## Search among films that contain sulfur for a crystal with a given net spin moment per atom

Among 14 films that contain sulfur, we look for one with a net spin moment per atom of 0.66 μB within 0.07 μB, calculating candidates one at a time with PBEsol in VASP. The mean nearest-neighbour distance of each candidate, known from earlier calculations, is listed below.

| candidate | crystal structure | film | mean nearest-neighbour distance (Å) |
|---|---|---|---|
| KGdS2(11-20) | R-3m | 8.1 Å | 2.754 |
| MnSbS2Br(010) | C2/m | 5.7 Å | 2.437 |
| Ru3W3S2O10(100) | – | 10 Å, S at the surface | 1.971 |
| CrCuS2(11-20) | R3m | 5.2 Å | 2.232 |
| MnS2(001) | Pa-3 | 10.9 Å | 2.224 |
| Ba2EuS3(001) | – | 9 Å, Ba at the surface | 2.838 |
| SmS(001) | rock salt | 5.7 Å | 2.816 |
| GaMo4S8(001) | F-43m | 14.5 Å | 2.308 |
| MnCoS2(10-10) | P-3m1 | 8.5 Å | 2.228 |
| V3Mo3S2O10(010) | – | 10 Å, S at the surface | 1.951 |
| Mo3Si3S2O10(100) | – | 10 Å, S at the surface | 1.863 |
| CrAgS2(11-20) | R3m | 3.5 Å | 2.297 |
| La2FeS2O2(010) | C2/m | 3.9 Å | 2.121 |
| EuPb2S3(001) | – | 9 Å, Pb at the surface | 2.850 |

The choice uses the trend found earlier for films that contain sulfur: a larger mean nearest-neighbour distance mostly comes with a larger net spin moment per atom.

The first candidate, CrAgS2(11-20), gives 0.75 μB. The value exceeds the target, so CrCuS2(11-20), with a smaller mean nearest-neighbour distance of 2.232 Å, comes next and gives 0.75 μB. A smaller mean nearest-neighbour distance should lower the result, so MnS2(001) (2.224 Å) is calculated next, giving 0.63 μB. It is thus the crystal sought, identified after three runs.